## Setting biaxial strain in the (0001) plane so that In6Sb2As3P (P3m1) has the wanted mean nearest-neighbour distance

At which biaxial strain in the (0001) plane does the mean nearest-neighbour distance of In6Sb2As3P (P3m1) reach 2.852 Å, within 0.002 Å? We answer this with SevenNet-0 calculations in SevenNet. The settings available for the runs are -2.4, -1.2, 0, +1.2 and +2.4 %, and no others.

At 0 %, the first result is 2.860 Å. The value so far is too high. Since stretching a crystal usually moves its atoms apart, we move to −1.2 %, which gives 2.851 Å. That is within the tolerance, and the search ends after two runs.